# Adjusting the strain along [111] under uniaxial stress to set the volume per atom of AgTe3 (Im-3m)

In this section, the strain along [111] under uniaxial stress was sought at which the volume per atom of AgTe3 (Im-3m) reached 29.067 Å³ to within 0.010 Å³. The runs were made with PBE in ABINIT. Only the settings -1.5, -0.75, 0, +0.75 and +1.5 % were open to calculation.

The value obtained in the first run, at +1.5 %, was 29.122 Å³. So far the result had been too high. It is known that stretching a crystal usually gives it more volume. The search therefore moved to 0 %, and this gave 29.017 Å³.

A straight line through the last two runs reached the target at about +0.71 %. The nearest available setting was +0.75 %, which gave 29.070 Å³. Since the value was within the tolerance, the search concluded, having required three runs in all.